Search over pressure for a target volume per atom of ScP (rock salt)

The question addressed is at which pressure the volume per atom of ScP (rock salt) reaches 17.6 Å³, within 0.1 Å³. This is answered by r2SCAN calculations in the unnamed plane-wave code. Only the settings 0, 4, 8 and 16 GPa are available for the runs.

A first run was made at 0 GPa, giving 18.8 Å³. It is known that pressure lowers the volume per atom. As the current value is too high, 4 GPa is chosen for the next run, and a value of 18.1 Å³ is obtained. A straight line through the last two runs reaches the target at about 6.9 GPa. The nearest available setting, 8 GPa, was run next and gave 17.6 Å³. As the target is reached within the tolerance, the search is stopped. Three runs were made in all.

The runs reported so far are collected in the following table, in the order in which they were made.

```
pressure (GPa)  volume per atom (Å³)
0                               18.8
4                               18.1
8                               17.6
```